### Thickness of a hydrogen-capped film with (100) faces and the band gap of SiGe (Pmma)

Target: a band gap of 1.47 eV for SiGe (Pmma), within 0.06 eV. Variable: thickness of a hydrogen-capped film with (100) faces. Method: PBEsol in GPAW 26.7.0. The calculations can be done at 3.9, 5.9, 7.9 and 9.8 Å and at no other setting.

The first run is at 9.8 Å. It gives 0.99 eV.

The first run used a setting at one end of the range. Its result was too low. Only settings on one side remain. The next run uses 5.9 Å and gives 1.46 eV. The tolerance is met. The search stops here.